## Biaxial strain in the (001) plane as a control on the density of states near the Fermi level of VRuO4 (Cmmm)

The target is a density of states near the Fermi level of 0.620 states/eV per atom for VRuO4 (Cmmm), within 0.005 states/eV per atom. We calculate with BLYP in SIESTA 5.4.2 to locate the biaxial strain in the (001) plane that gives it. The crystal structures stem from an earlier PBEsol relaxation. Runs are available at -1.5, 0, +1.5 and +3 % and at no other setting.

We start at 0 % and obtain 0.569 states/eV per atom. The result is too low. One point does not fix the direction, so we test -1.5 %, which yields 0.622 states/eV per atom. The result lies within the tolerance, which ends the search after two runs. Interpolation between the calculated points gives about -1.44 % for exactly 0.620 states/eV per atom.